We look for the pressure at which LuNbO4 (P-4m2) has a lattice parameter c of 5.265 Å. A difference of 0.006 Å is allowed. The runs use r2SCAN in VASP 6.6.1. Only a fixed set of settings can be used. These are 0, 2.5, 5, 7.5 and 10 GPa.

At 0 GPa, the first run gives 5.337 Å.

The last run gives a value that is too high. The next setting follows from the fact that pressure usually shortens the lattice parameters. It is 2.5 GPa, and it gives 5.302 Å.

The linear estimate from the last two runs is about 5.1 GPa. The closest setting we can use is 5 GPa. There the result is 5.269 Å.

This meets the target. The search is over after three runs.